## Pressure needed for a chosen net spin moment per atom in MnBi (NiAs type)

We looked for the pressure at which the net spin moment per atom of MnBi (NiAs type) comes to 1.606 μB, allowing a tolerance of 0.003 μB. Each run used PBEsol in FLEUR. Bear in mind that we can only look at 0, 1.5, 3, 4.5 and 6 GPa, since those are the settings for which runs can be done here.

The search begins at 0 GPa, which gives 1.695 μB.

The first run sat at one end of the available settings and its value came out too high. That leaves only the settings on one side, so the next run uses 3 GPa, which gives 1.637 μB.

A straight-line estimate through the last two runs lands at about 4.6 GPa. Since 4.5 GPa is the nearest available setting, that was run next, giving 1.614 μB.

The direction was right, but the step fell short. The next run, at 6 GPa, gives 1.597 μB.

Here the available settings are simply too coarse. The target of 1.606 μB falls between neighbouring settings 4.5 GPa and 6 GPa, and neither result is within the tolerance. Interpolating in a straight line gives about 5.2 GPa. The closest actual result is 1.614 μB, for 4.5 GPa.